Search for the biaxial strain in the (111) plane that gives MgO (rock salt) a target minimum direct gap

The search concerns MgO (rock salt): which biaxial strain in the (111) plane gives a minimum direct gap of 4.288 eV, within 0.040 eV? It is carried out with PBE in CP2K. Only the settings -1.5, 0, +1.5 and +3 % can be used for runs.

The first run is made at -1.5 %. Result: 4.397 eV.

An extreme setting was used first and produced a result above the target. Only one side of the range is left to search. 0 % gave 4.217 eV. No available setting satisfies the tolerance. -1.5 % and 0 % are neighbours whose results enclose 4.288 eV, but neither is close enough. 0 % is the closest, with 4.217 eV. Linear interpolation between them gives about -0.6 %.